Target: a band gap of 2.52 eV ± 0.01 eV for ZrTiO4 (I-4m2). Parameter varied: biaxial strain in the (001) plane. Method: r2SCAN, GPAW. No relaxation was performed at this stage. The structures had already been relaxed with PBE. Only the settings -1.6, -0.8, 0, +0.8 and +1.6 % are available for the calculations.

First setting: 0 %. Result: 2.59 eV.

The value exceeds the target, and one run does not show which way to go, so +0.8 % is tried next. It gives 2.52 eV.

This meets the target of 2.52 eV within the tolerance, and the search stops here.